GaIn3Te4 (P3m1): solving for the biaxial strain in the (0001) plane that yields a given mean nearest-neighbour distance

The question here is at which biaxial strain in the (0001) plane the mean nearest-neighbour distance of GaIn3Te4 (P3m1) reaches 2.717 Å, within 0.001 Å. We answer it with LDA calculations in CP2K. You can choose from -1, 0, +1 and +2 %. Other settings cannot be run.

Running at 0 % first, we obtain 2.723 Å.
The result so far is too high. Since stretching a crystal usually moves its atoms apart, the next run moves to -1 %, which gives 2.717 Å.
The result falls within the tolerance, which completes the search.